This entry records a search for the biaxial strain in the (001) plane at which Ti3Al8Mo (Imm2) attains an in-plane stress of 5.927 GPa to within 0.700 GPa, using PBEsol in VASP 6.6.1. Calculations for this entry are available only at -3, -1.5, +1.5 and +3 %.

A first calculation at -1.5 % returns -3.678 GPa.

So far the result is too low. It is known that more stretching needs more tensile stress, so +3 % is the natural next step, and it gives 5.538 GPa.

This meets the target of 5.927 GPa within the tolerance, and the search is complete.